## Searching crystals that contain tin for a chosen band gap

Among 10 crystals that contain tin, which one has a band gap of 4.9 eV (within 0.2 eV)? We compute candidates singly with TASK in GPAW 26.7.0. We take the crystal structures from an earlier relaxation with PBEsol. The candidates and their known mean atomic masses:

<table>
<tr><th>candidate</th><th>structure</th><th>mean atomic mass (u)</th></tr>
<tr><td>ZrHfPd2Sn2</td><td>P-4m2</td><td>120.0</td></tr>
<tr><td>SnPbSeS</td><td>P3m1</td><td>109.2</td></tr>
<tr><td>ZnAg2SnS4</td><td>I-42m</td><td>66.0</td></tr>
<tr><td>Li8SnO6</td><td>R-3</td><td>18.0</td></tr>
<tr><td>Cd2GeSnO6</td><td>R3</td><td>51.2</td></tr>
<tr><td>SiGeSnN4</td><td>I2_12_12_1</td><td>39.4</td></tr>
<tr><td>Si5SnN8</td><td>I-4</td><td>26.5</td></tr>
<tr><td>ZrTiSn2O6</td><td>I4mm</td><td>47.3</td></tr>
<tr><td>Ba3CdSn4O12</td><td>Pmm2</td><td>59.6</td></tr>
<tr><td>SnTe</td><td>rock salt</td><td>123.2</td></tr>
</table>

Earlier results on crystals that contain tin guide the search. In that group, crystals whose mean atomic mass is higher mostly have a smaller band gap.

We start with Li8SnO6, which gives 5.8 eV.

Too high, so we turn to a higher mean atomic mass and pick SiGeSnN4 (39.4 u). The result is 2.8 eV.

A straight line through the last two results places the target at a mean atomic mass of about 24.4 u. Among the remaining candidates, Si5SnN8 comes nearest, with 26.5 u, and gives 4.6 eV.

The results so far and the search rule put the mean atomic mass of the wanted crystal between 18.0 u and 26.5 u. No untried candidate falls in that range, so the search ends without a match. The closest result belongs to Si5SnN8, with 4.6 eV.